# Adjusting the biaxial strain in the (0001) plane to set the volume per atom of MgGeN2 (R3m)

We sought the biaxial strain in the (0001) plane at which the volume per atom of MgGeN2 (R3m) reaches 11.783 Å³, within 0.030 Å³, using PET-MAD-S 1.6 calculations in UPET 0.3.1. Runs can be carried out only at -1.5, -0.75, 0, +0.75 and +1.5 %, with no intermediate settings.

We began at +0.75 %, which yields 12.101 Å³. It is known that stretching a crystal usually gives it more volume. As the value reached so far is too high, the search moves to the side this points to, where -0.75 % gives 11.797 Å³. This value is within the tolerance, so the search ends after two runs.